Using PBEsol in VASP 6.6.1, we vary the strain along [0001] under uniaxial stress for SiO2 (P6_522) until its volume per atom comes to 18.275 Å³, within 0.006 Å³. The set of possible settings is limited to -0.75, 0, +0.75 and +1.5 %.

Starting at 0 %, we get 18.232 Å³.
Because stretching a crystal usually gives it more volume, a value that is too low calls for +0.75 % next. This run gives 18.275 Å³.
This result is close enough to 18.275 Å³, so we stop here.